# The lattice parameter b of MoSe2 (R3m) as a function of share of Se replaced by S

I looked for the share of Se replaced by S at which MoSe2 (R3m) has a lattice parameter b of 3.1679 Å, allowing 0.0070 Å either way, and used PBE+D3(BJ) in VASP for every run. The available settings are 0, 16.7, 66.7, 83.3 and 100 %. No runs are possible between or beyond these values.

At 66.7 %, the first run gave 3.1912 Å.

The value is too high, and one run alone does not show the direction. A second run at 83.3 % gave 3.1718 Å.

Since this lies within the tolerance, no further runs were needed. The search took two runs in total.